Identifying which of the crystals of four elements meets a set Debye temperature

Calculations with PET-OMat-S in UPET were run on one candidate at a time to find which of 13 crystals of four elements had a Debye temperature of 283.54 K, within 10.00 K. The following values of volume per atom, one per candidate, came from earlier calculations.

```
candidate    structure  volume per atom (Å³)
Zn2Pb2As3P          C2                 26.89
TaW2CN2           Amm2                 10.67
CaScTlN2           R3m                 16.31
ScRe2SiC          Cmcm                 15.08
Sr4Ca4GeSn3         Pm                 34.27
TaIr2RuO8         Cmm2                 11.24
Zr2Hf4C5N           Pm                 12.57
SrTiCuH6         F-43m                 11.74
GaCu2BiSe4         I-4                 25.44
Ti2Al12WMo      P4/mmm                 15.41
TaNb2WMo          Amm2                 17.25
FeCo3Ni3Pd        P4mm                 11.54
Al2Ni2PtRu        P4mm                 12.93
```

Earlier results for crystals of four elements showed that those with a larger volume per atom mostly had a lower Debye temperature. This guided the choice of candidates.

1. The search began with GaCu2BiSe4, whose Debye temperature came out as 146.61 K.
2. To bring the value up toward the target, TaNb2WMo was taken next for its smaller volume per atom of 17.25 Å³. The result was 278.20 K.

This crystal was accepted as the one sought, which ended the search.